# Which pressure brings the minimum direct gap of KLiNb2O6 (R32) to a set value

Using HSE06@PBE in GPAW, we calculate the minimum direct gap of KLiNb2O6 (R32) at several values of the pressure until it reaches 4.00 eV, within 0.01 eV. Before these calculations, the structures were relaxed with PBEsol, which is not the method used for the values themselves. Here the available settings are 0, 4, 8 and 16 GPa, and results exist for no others.

The search opens with a run at 0 GPa, which gives 3.82 eV. We started at one end of the available settings, and the value there is too low. Only the settings on the opposite side can help, so the next run uses 8 GPa and yields 4.00 eV. Since this lies within the tolerance of the target value, we stop here, having made two runs in total.